## Screening crystals that contain aluminium for a chosen effective electron mass

This section searches 10 crystals that contain aluminium for an effective electron mass of 0.7 mₑ, within 0.1 mₑ. Each candidate is calculated in turn with PBEsol in VASP 6.6.1. Previous calculations provide the band gap of all candidates. The table below lists them.

```
candidate      structure  band gap (eV)
ScAl2GaO6          I-42m            2.2
LuMgAlO4            I4mm            1.5
Sc2Zn2AlGaO8          Pm            2.7
Al2GaInSb2AsP         Cm            0.5
Sc2Al3BN6             Cm            2.8
Al3In2Sb2As3          Cm            0.6
AlGaTeS2            Imm2            1.9
MgZrAl2O6            R32            3.8
Al7As3P4             R3m            1.1
BaAlGaCl2O3        P-62c            3.2
```

The choice of candidates is guided by earlier results. For crystals that contain aluminium, those with a larger band gap mostly have a larger effective electron mass.

The search starts with Sc2Zn2AlGaO8. The result is 0.4 mₑ. The result is too low. So the search turns to a larger band gap. The choice is MgZrAl2O6, at 3.8 eV. Its result is 0.6 mₑ. The result matches the target of 0.7 mₑ within the tolerance. The search ends with this crystal.